To find out which biaxial strain in the (100) plane gives HfPtS4 (P2/m) a mean nearest-neighbour distance of 2.4477 Å, within 0.0006 Å, we carry out a series of PBE+D3(BJ) calculations in VASP. Calculations are available only at the following settings: -1.5, -0.75, 0, +0.75 and +1.5 %.

Starting at 0 %, the result is 2.4413 Å.

The value so far is too low. Since stretching a crystal usually moves its atoms apart, the next setting to try is +0.75 %, which gives 2.4444 Å.

A linear estimate from the last two points puts the target near +1.55 %, so we run at +1.5 %, the closest setting, and obtain 2.4476 Å.

This is within the tolerance, so the search ends here after three runs.